# Finding a crystal with a target band gap among crystals that contain gallium

Which of 9 crystals that contain gallium has a band gap of 0.65 eV, within 0.05 eV? We calculate the band gap of one candidate at a time with LDA in FLEUR. All calculations start from crystal structures that PBE+D3(BJ) has already relaxed. The search can draw on the mean atomic mass, known for all candidates and listed below.

<table>
<tr><th>candidate</th><th>structure</th><th>mean atomic mass (u)</th></tr>
<tr><td>Li3Al2GaS6</td><td>C2</td><td>28.07</td></tr>
<tr><td>AlGaIn2Te4</td><td>P3m1</td><td>104.59</td></tr>
<tr><td>Ga2SeS</td><td>P6_3mc</td><td>62.62</td></tr>
<tr><td>GaS</td><td>zinc blende</td><td>50.89</td></tr>
<tr><td>GaInSe2</td><td>P6_3mc</td><td>85.62</td></tr>
<tr><td>Ga4Te2SeS</td><td>P3m1</td><td>80.64</td></tr>
<tr><td>GaN</td><td>P6_3mc</td><td>41.87</td></tr>
<tr><td>Ga2TeSe</td><td>P-6m2</td><td>86.50</td></tr>
<tr><td>Ga2SiTe</td><td>P3m1</td><td>73.78</td></tr>
</table>

The search draws on a trend in earlier results for crystals that contain gallium. Those with a higher mean atomic mass mostly show a smaller band gap. For Li3Al2GaS6, the first candidate, the calculation returns 1.77 eV. Too high. We turn to Ga2SiTe, whose mean atomic mass is higher at 73.78 u, and obtain 0.00 eV. Drawing a straight line through the latest two points, we expect the target at a mean atomic mass of about 56.99 u. Ga2SeS, with 62.62 u, is the nearest choice and returns 0.97 eV. After three runs, the search ends without a match. The results so far and the rule that guides the search put the mean atomic mass of the wanted crystal between 62.62 u and 73.78 u, yet none of the untried candidates falls in that range. The closest result belongs to Ga2SeS, at 0.97 eV.